**Tuning the mean nearest-neighbour distance of SiPbP2 (R3m) by pressure**

This section describes a search for the pressure that brings the mean nearest-neighbour distance of SiPbP2 (R3m) to 2.325 Å, with a tolerance of 0.001 Å. All runs use LDA in SIESTA. The available settings are limited to 0, 1, 2 and 3 GPa, and no runs are possible at other values.

The search is started at 0 GPa, where 2.345 Å is found. The value obtained so far is too high. Since pressure usually brings the atoms closer together, the next run is made with 2 GPa, which gives 2.331 Å. The last two runs are joined by a straight line, which meets the target at roughly 2.9 GPa. A run at 3 GPa, the nearest available setting, yields 2.326 Å. The target is thereby met within the tolerance, so no further runs are made.